Goal: find the thickness of a film with (100) faces at which the electron affinity of SrS3 (Aea2) reaches 2.843 eV, within 0.010 eV. We run HISS calculations in the unnamed plane-wave code. Before these calculations, another method, HSE06, relaxes the crystal structures. The setup allows runs at 6.7, 10.1, 13.5 and 16.9 Å and at no other settings.

Starting point 13.5 Å. Result: 2.723 eV.
Below target, direction unknown. Second run at 10.1 Å: 2.848 eV.
The result falls within the tolerance, and the search ends.